Finding the biaxial strain in the (11-20) plane that gives NbMoSiC (R3m) the wanted Fermi velocity

Calculations with GPAW at the r2SCAN level are employed to determine the biaxial strain in the (11-20) plane at which the Fermi velocity of NbMoSiC (R3m) equals 3.672 ×10⁵ m/s within 0.020 ×10⁵ m/s. In practice this question can only be addressed at -3.6, -2.4, -1.2 and 0 %, since these are the only settings at which runs are possible.

At 0 %, the initial calculation yields 3.634 ×10⁵ m/s. A value that is too low at the very end of the range leaves only the settings on one side to be tried, and the search accordingly moved to −1.2 %, where the result was 3.681 ×10⁵ m/s. The result is therefore close enough to the target, and the search concluded after two runs.